# Search over share of Ni replaced by Co for a chosen lattice parameter c of Ta2Ni (I4/mcm)

I looked for the share of Ni replaced by Co that gives Ta2Ni (I4/mcm) a lattice parameter c of 4.8446 Å, allowing 0.0020 Å either way. The calculations use PET-OMat-S in UPET. The available runs cover 0, 6.25, 12.5 and 25 % and nothing in between.

The run at 6.25 % comes out at 4.8524 Å.

That is too high, and one run does not tell me which way to go, so I try 25 % next. It gives 4.8795 Å.

From a straight line through the last two runs I expect the target near 0.9 %, so I go to 0 %, the closest available. The result is 4.8438 Å.

That is close enough, so no further runs were needed.